### Solution: tuning the volume per atom of LaPt5 (P6/mmm) through the strain along [1-100] under uniaxial stress

I search for the strain along [1-100] under uniaxial stress at which the volume per atom of LaPt5 (P6/mmm) comes to 19.307 Å³, accepting a deviation of 0.010 Å³. Each run is an optB88-vdW calculation in CP2K. I can only carry out calculations at -1.6, -0.8, 0, +0.8 and +1.6 % and at no other setting.

At −0.8 % I obtain 19.138 Å³. With the value too low, I use the fact that stretching a crystal usually gives it more volume and pick 0 % next. This gives 19.193 Å³.

I draw a straight line through the last two results. It meets the target near +1.66 %, so I run at +1.6 %, the closest setting, and get 19.309 Å³. This is within the tolerance, so the search ends here after three runs.